### Finding a crystal with a given minimum direct gap among films that contain magnesium

The search covers 14 films that contain magnesium. Sought: a minimum direct gap of 2.69 eV within 0.10 eV, calculated with PBE in VASP 6.6.1, one candidate per run.

Mean nearest-neighbour distance of each candidate, from earlier calculations:

```
candidate          crystal structure                     film  mean nearest-neighbour distance (Å)
MgCdS2(11-20)                   R-3m                    3.8 Å                                 2.43
MgTa2O6(001)                P4_2/mnm                    4.6 Å                                 1.88
MgTi2O5(001)                    Cmcm                    5.1 Å                                 1.82
MgAlGaO4(11-20)                  R3m                    4.8 Å                                 1.84
MgZnS2(001)                        –  10 Å, Zn at the surface                                 2.49
Mg2Sn(111)              antifluorite                    3.9 Å                                 2.89
Mg3Se2S(11-20)                  P3m1                    4.2 Å                                 2.44
MgBe2Pb2S5(100)                 C2/m                   12.9 Å                                 2.29
MgZn3Te2S2(11-20)               P3m1                    6.3 Å                                 2.44
MgCO3(110)                      Pnma                    4.7 Å                                 1.42
MgSiN2(010)                   Pna2_1                   13.0 Å                                 1.81
MgSiO3(001)                     C2/c                    9.9 Å                                 1.70
Mg3ZnO4(010)                    C2/m                    6.0 Å                                 2.01
MgSe(110)                  rock salt                    9.7 Å                                 2.66
```

For films that contain magnesium, mean nearest-neighbour distance and minimum direct gap have mostly moved in opposite directions in earlier results: a larger mean nearest-neighbour distance, a smaller minimum direct gap. Candidates are picked accordingly.

First run on MgTi2O5(001): 3.04 eV. Since the value is above the target, Mg3ZnO4(010) follows, with its larger mean nearest-neighbour distance of 2.01 Å. It gives 1.47 eV. Linear estimate from the last two results: mean nearest-neighbour distance about 1.86 Å. Closest remaining candidate MgTa2O6(001) (1.88 Å) gives 1.63 eV. A smaller mean nearest-neighbour distance should raise the result. Candidate MgAlGaO4(11-20) (1.84 Å) gives 2.69 eV. This crystal is the one sought. Search complete.